At what pressure does the lattice parameter c of ZrO (P-62m) reach 3.117 Å, within 0.003 Å? Calculations with PBEsol in VASP 6.6.1 are used to answer this. Calculations are available only at 0, 5, 10, 15 and 20 GPa.

The first run, at 0 GPa, gives 3.166 Å. The value so far is too high. Since pressure usually shortens the lattice parameters, the next setting is 5 GPa, which gives 3.148 Å. A straight line through the last two runs reaches the target at about 13.6 GPa. The nearest available setting is 15 GPa, which gives 3.117 Å. This meets the target of 3.117 Å within the tolerance, and no further runs are needed.